Using GPAW 26.7.0 with SCAN, we go through 11 crystals of three elements, one at a time, to find a minimum direct gap of 3.160 eV within 0.080 eV.

The table below lists the mean nearest-neighbour distance for every candidate, taken from earlier calculations.

\begin{tabular}{lr}
\hline
candidate & mean nearest-neighbour distance (Å) \\
\hline
ScCuS2 (P3m1) & 2.3414 \\
KNbO3 (P4mm) & 2.0845 \\
NaNbN2 (R-3m) & 2.2005 \\
Ga3InP4 (P-43m) & 2.4007 \\
BaHgO2 (R-3m) & 2.1494 \\
KNa2As (Heusler) & 3.1688 \\
Sr2SeS (P4/mmm) & 3.0772 \\
GaAlAs2 (P3m1) & 2.4539 \\
GaAuS2 (I-42d) & 2.3531 \\
CdZnS2 (P-4m2) & 2.3880 \\
AlBN2 (P3m1) & 1.6394 \\
\hline
\end{tabular}

In earlier results for crystals of three elements, mean nearest-neighbour distance and minimum direct gap mostly move in opposite directions: a larger mean nearest-neighbour distance tends to mean a smaller minimum direct gap.

For ScCuS2, the first candidate, we obtain 1.786 eV. That is too low, so the next candidate should have a smaller mean nearest-neighbour distance: KNbO3, with 2.0845 Å. It gives 3.030 eV. The value falls short, so we look for a smaller mean nearest-neighbour distance. AlBN2 has 1.6394 Å and gives 5.641 eV. This search ends without a hit. The guiding rule, together with the three runs made, suggests a mean nearest-neighbour distance somewhere from 1.6394 Å to 2.0845 Å, yet every candidate left to try sits outside that range. The nearest value came from KNbO3, at 3.030 eV.